Which pressure brings the lattice parameter a of SrCaPI (Pmm2) to 4.451 Å? We accept anything within 0.020 Å. To find out, we run optB88-vdW in Quantum ESPRESSO 7.5. Nothing between the listed points is computed. The available settings are 0, 1.5, 3 and 4.5 GPa.

At 0 GPa, the first run gives 4.700 Å. The value came out too high. What we know is that pressure usually shortens the lattice parameters. So 1.5 GPa is the sensible next step. It gives 4.599 Å. From a straight line through the last two runs, the target sits at roughly 3.7 GPa. Running at 3 GPa, the closest option, gives 4.503 Å. A linear estimate from the last two points puts the target near 3.8 GPa. We run at 4.5 GPa, the closest available setting. That gives 4.406 Å. So no available setting meets the target of 4.451 Å. The neighbours 3 GPa and 4.5 GPa bracket it. Both results miss the tolerance. The nearer one is 4.5 GPa, giving 4.406 Å. A linear estimate puts the target at about 3.8 GPa.